The task was to find the thickness of a hydrogen-capped film with (10-10) faces that brought the band gap of SiC (wurtzite) to 3.453 eV, within 0.050 eV. Each run was a PBE calculation done in the unnamed code. We restricted ourselves to 5.4, 10.7, 16.1 and 21.4 Å, because no calculations could be carried out at any other setting.

As a starting point we chose 10.7 Å. The result was 2.763 eV. Too low. One run did not tell us the direction, so we made a second one at 16.1 Å and got 2.549 eV. That step took us away from the target. We went the other way, to 5.4 Å, and got 3.444 eV. This met the target of 3.453 eV within the tolerance, so we stopped.